A density of 3.468 g/cm³, within 0.010 g/cm³, was sought for SiC (P6_3mc) by varying the biaxial strain in the (0001) plane. All runs were performed with LDA in Quantum ESPRESSO 7.5. Results can be obtained at -4.5, -3, -1.5 and 0 %, and at no other settings.

At 0 %, the first calculation yielded 3.286 g/cm³.

The result up to this point was too low. This, together with the fact that stretching a crystal usually lowers its density, led to -1.5 % being calculated next, and 3.376 g/cm³ was obtained.

A linear estimate from the last two runs places the target near -3.0 %. The run was made at -3 %, the closest setting available, and gave 3.469 g/cm³.

This lies within the tolerance, and the search was ended after three runs.